The task is to bring the density of Zr3HfSe8 (C2/m) to 5.99 g/cm³, within 0.01 g/cm³, by changing the strain along [100] under uniaxial stress. Each run is a PBEsol calculation in VASP. The available settings are -1.2, 0, +1.2 and +2.4 %. Runs at any other setting are not possible.

We start at +2.4 %. The result is 5.94 g/cm³. So far the result is too low. Because stretching a crystal usually lowers its density, the next setting is +1.2 %. It gives 5.99 g/cm³. This meets the target. The search is over after two runs.